For AlGaBN3 (P3m1), the pressure is sought at which the minimum direct gap equals 3.32 eV to within 0.01 eV. The runs were made in VASP with PBE. The choice of setting is confined to 0, 1.5, 3, 4.5 and 6 GPa, as runs cannot be performed anywhere else.

A first run was made at 3 GPa, giving 3.28 eV. A second run at 6 GPa was needed, because the value was too low and one run alone gives no direction. It yielded 3.36 eV.

A straight line through the last two runs reaches the target at about 4.5 GPa. The nearest available setting, 4.5 GPa, was run next and gave 3.32 eV. This agrees with the target of 3.32 eV within the tolerance. The search is therefore completed, after three runs.